The lattice parameter a of AlGaIn2S6 (P-6m2) should reach 3.9389 Å, within 0.0020 Å. The pressure needed for this is found by PBEsol calculations in VASP. Results can be obtained for 0, 0.5, 1 and 2 GPa, but not for intermediate or other settings.

The run at 0 GPa comes first and gives 3.9474 Å. The value so far is too high. Since pressure usually shortens the lattice parameters, the next setting is 0.5 GPa, which gives 3.9396 Å. With 3.9396 Å at 0.5 GPa, the search ends after two runs.